We look for a crystal with a degree of spin polarisation near the Fermi level of 52.53 %, within 3.00 %, among 12 crystals that contain arsenic. Candidates are calculated one at a time with r2SCAN, using VASP 6.6.1.

Below is a table of the candidates and their known mean atomic mass.

```
candidate  structure  mean atomic mass (u)
CoRhAs         P-62m                  78.9
MnFeAs         P-62m                  61.9
CaCo2As2      I4/mmm                  61.6
VInAsN          P3m1                  63.7
MnAs       NiAs type                  64.9
TbAs       rock salt                 116.9
CoAs        wurtzite                  66.9
HoAs       rock salt                 119.9
SrMnAuAs2      I-4m2                  97.9
SrMnCuAs2      I-4m2                  71.2
KFe2As2       I4/mmm                  60.1
TmAs       rock salt                 121.9
```

The selection is guided by a trend seen in earlier results for crystals that contain arsenic: a higher mean atomic mass mostly comes with a higher degree of spin polarisation near the Fermi level.

1. First, CaCo2As2 is calculated, giving 14.69 %.
2. The result is below the target. We therefore move to a crystal with a higher mean atomic mass, namely SrMnAuAs2 (97.9 u), which gives 59.43 %.
3. The result is above the target. We therefore move to a crystal with a lower mean atomic mass, namely CoRhAs (78.9 u), which gives 36.02 %.

After three runs, the search ends without a match. The results so far, together with the rule that guided the search, place the wanted crystal at a mean atomic mass between 78.9 u and 97.9 u. None of the remaining candidates falls in that range. The closest result was that of SrMnAuAs2, at 59.43 %.